We search for the biaxial strain in the (001) plane at which the maximum atomic spin moment of MnCoNi2 (Pmmm) equals 2.421 μB within 0.010 μB, using PW91 in FLEUR. The structures used here come from an earlier relaxation with PBEsol. Runs can only be done at -2.4, -1.6, -0.8 and 0 %. Nothing in between is available.

At 0 %, the first calculation yields 2.667 μB. With the first run at an extreme setting giving too high a value, there was only one way to go, and -0.8 % was run next, giving 2.583 μB. A straight line through the last two runs reaches the target at about -2.34 %. The nearest available setting is -2.4 %, which gives 2.418 μB. The target of 2.421 μB is met within the tolerance, and the search finishes after three runs.

Below, the runs discussed above are listed in the sequence in which they were performed.

```
strain (%)  max. spin moment of an atom (μB)
0                                      2.667
-0.8                                   2.583
-2.4                                   2.418
```